At which biaxial strain in the (001) plane does the mean nearest-neighbour distance of Ti2Al5W (Pmm2) reach 2.6977 Å, within 0.0008 Å? Calculations with PET-OMat-S in UPET 0.3.1 answer this. Calculations are available only at -2, -1, 0, +1 and +2 %.

At 0 %, the first result is 2.7110 Å.

The result so far was too high. Since stretching a crystal usually moves its atoms apart, the next run used −2 %. It gave 2.6981 Å. The value is within the tolerance of the target, so the search stopped.